# Finding the biaxial strain in the (0001) plane at which Sc2P3H3O9 (P6_3/m) reaches a target minimum direct gap

The aim of this part is to find the biaxial strain in the (0001) plane at which the minimum direct gap of Sc2P3H3O9 (P6_3/m) reaches 4.532 eV, to within 0.007 eV, using PBEsol calculations in VASP. The crystal structures used here had already been relaxed with PBE before these calculations were carried out. Only the settings 0, +1.2, +2.4 and +3.6 % were available for the runs.

The first run, at 0 %, gives 4.661 eV. Run one used an end setting and came out too high. That leaves settings on one side only. Next is +2.4 %, which gives 4.572 eV. The last two runs give a straight line that meets the target at roughly +3.5 %, and the run at the closest available setting, +3.6 %, gives 4.527 eV. This is close enough to the target of 4.532 eV, so the search ended after three runs.